Which of 15 crystals of three elements comes to a density of 5.39 g/cm³, within 0.50 g/cm³, was determined through successive PBEsol calculations in VASP 6.6.1, one candidate per run. The table below gives the known mean atomic mass of every candidate.

| candidate | mean atomic mass (u) |
|---|---|
| WSi3C4 (P3m1) | 39.52 |
| Ta3W3C5 (Cm) | 104.95 |
| AgGaS2 (I-42d) | 60.43 |
| Si14GeSn (P-4m2) | 36.53 |
| Al8Ge5B (R-3m) | 42.13 |
| Ca4CI4 (I4/mmm) | 75.55 |
| NiRuW4 (R-3m) | 149.19 |
| GaIn5N6 (R3) | 60.66 |
| Ag2AuPb2 (Cmce) | 165.42 |
| Lu3PbC (Pm-3m) | 148.82 |
| AlPbP (P3m1) | 88.39 |
| SrPdTe (I4_1md) | 107.21 |
| Hf3NbO8 (P-4m2) | 63.03 |
| Ga4Sb3As (Amm2) | 89.89 |
| HfNiSi2 (P4/mmm) | 73.34 |

Earlier results for crystals of three elements show that those with a higher mean atomic mass mostly have a higher density, and this trend guided the choice.

The search begins with Ca4CI4, which gives 4.42 g/cm³. Since the value falls short of the target, the next candidate is AlPbP, whose mean atomic mass is higher at 88.39 u. Its result is 5.80 g/cm³. Its result meets the target of 5.39 g/cm³ within the tolerance, which identifies it as the crystal sought.